Strain along [001] under uniaxial stress as a means of fixing the volume per atom of YInSi2O7 (C2)

Aim: to find the strain along [001] under uniaxial stress at which the volume per atom of YInSi2O7 (C2) reaches 12.77 Å³, within 0.01 Å³. Method: PBE calculations in VASP 6.6.1. Calculations can be carried out at the following settings only: -3, -2, -1 and 0 %.

The first run is made at 0 % and gives 12.84 Å³. The current result is too high. It is known that stretching a crystal usually gives it more volume, so the search moves to -2 %, where the value is 12.75 Å³.

With the target lying between the results at -2 % and 0 %, a run at -1 % follows, returning 12.80 Å³. The target of 12.77 Å³ falls between the results for -2 % and -1 %, which are neighbouring settings, and no available setting lies between them. Both results miss the tolerance. The better of the two is -2 %, with 12.75 Å³, and a straight-line estimate puts the target at about -1.6 %.